# InSe (P-6m2): adjusting the biaxial strain in the (0001) plane to obtain a set minimum optical phonon frequency

This search looked for the biaxial strain in the (0001) plane that gave InSe (P-6m2) a minimum optical phonon frequency of 20.5 cm⁻¹, within 0.5 cm⁻¹. The minimum optical phonon frequency was calculated with rev-vdW-DF2, using VASP 6.6.1. The only settings at which runs could be carried out were -1.2, 0, +1.2 and +2.4 %.

The first run, at 0 %, gave 13.7 cm⁻¹. The value was below the target. Since one run could not show the direction, a second run was made at +2.4 %, which gave 23.3 cm⁻¹. A linear estimate based on the last two runs gave about +1.7 %. The run at the nearest available setting, +1.2 %, gave 20.3 cm⁻¹. This met the target of 20.5 cm⁻¹ within the tolerance, so the search was complete.